**Finding the biaxial strain in the (0001) plane that gives Y2O3 (P-3m1) the wanted mean nearest-neighbour distance**

At which biaxial strain in the (0001) plane does the mean nearest-neighbour distance of Y2O3 (P-3m1) reach 2.2957 Å, within 0.0010 Å? To answer this, we ran PBE calculations in VASP. Keep in mind that results exist only at -0.5, 0, +0.5 and +1 %.

The first run, at 0 %, gives 2.2804 Å.

The value so far is too low. Since stretching a crystal usually moves its atoms apart, the next setting to try is +1 %, which gives 2.2951 Å. That is within the tolerance, so the search stops here.